At which biaxial strain in the (001) plane does the mean nearest-neighbour distance of Cu2ZnSnSe4 (I-4) reach 2.440 Å, within 0.001 Å? We answer this with calculations using PET-OMat-S+D3(BJ) in UPET 0.3.1. The calculations can be done only at -1, 0, +1 and +2 %.

We start at 0 %. The result is 2.428 Å. The last result was too low. The next step follows from the fact that stretching a crystal usually moves its atoms apart. We therefore try +1 %. The run gives 2.433 Å.

A linear estimate from the last two runs points to about +2.4 %. We take the nearest setting, +2 %. The result is 2.439 Å. The value lies within the tolerance. We stop after three runs.

Here are all of these runs in one table. The first row is the earliest run.

| strain (%) | mean nearest-neighbour distance (Å) |
|---|---|
| 0 | 2.428 |
| 1 | 2.433 |
| 2 | 2.439 |